Calculations at the PBE level in the unnamed plane-wave code are used here to find, one by one, which of 11 crystals of four elements has a mean nearest-neighbour distance of 2.9116 Å, within 0.0300 Å. Each candidate comes with a known mean atomic mass, listed here.

| candidate | structure | mean atomic mass (u) |
|---|---|---|
| Ba2ZrTiO6 | Fm-3m | 51.0 |
| SiGe2SnO8 | P1 | 35.0 |
| HfRuPb2O6 | P4mm | 79.0 |
| Cd3Sn3Se5S | P3m1 | 93.4 |
| SrMnBiAs | I4/mmm | 106.6 |
| NaInTeS | Pmm2 | 74.4 |
| ZrNb2Ru2N5 | Imm2 | 54.9 |
| BaCaTi2O6 | R3m | 36.9 |
| SrTi2PbO6 | Imm2 | 48.7 |
| Ca2Be4As3P | Cm | 37.2 |
| TiTa2NbO8 | C2/m | 52.6 |

The choice of candidates draws on earlier results for crystals of four elements, in which those with a higher mean atomic mass mostly show a larger mean nearest-neighbour distance.

A first calculation on Cd3Sn3Se5S yields 2.7278 Å. The value lies below the target. A candidate with a higher mean atomic mass is needed. SrMnBiAs, at 106.6 u, gives 2.9161 Å. Being within the tolerance, this crystal concludes the search.